Which of 14 crystals of four elements has a formation energy of -1.8971 eV/atom, within 0.1000 eV/atom? The formation energy is calculated with PBE in VASP 6.6.1, one candidate at a time. The table lists the mean nearest-neighbour distance of every candidate, as known from earlier calculations.

```
candidate            mean nearest-neighbour distance (Å)
GaIn3Bi2As2 (R3m)                                  2.726
AlGaBiAs (R3m)                                     2.568
Mg2TiMnO6 (P4/mmm)                                 2.006
AlIn4Sb4As (Imm2)                                  2.774
LiFePO4 (Fdd2)                                     1.702
Ti2NiPdSi2 (P2_1/m)                                2.426
TiSi2Ge4Sn (P-42m)                                 2.474
CoCuAs2P2 (P-1)                                    2.289
ZrSn2PbO6 (P4/mmm)                                 2.265
BaSrTa2O6 (P4/mmm)                                 2.209
NdCoNi2B4 (Pm)                                     1.995
Ta2AgHO6 (R3)                                      1.850
MgZrB2O6 (R-3)                                     1.538
Li2AlGaGe2 (R3m)                                   2.599
```

For crystals of four elements, earlier results link a larger mean nearest-neighbour distance mostly to a higher formation energy. The next candidate is picked accordingly. Start with MgZrB2O6: -2.8194 eV/atom. Too low. Next is Ta2AgHO6, whose mean nearest-neighbour distance is larger (1.850 Å). Result: -1.8859 eV/atom. This matches -1.8971 eV/atom within the tolerance, so this crystal is the one looked for.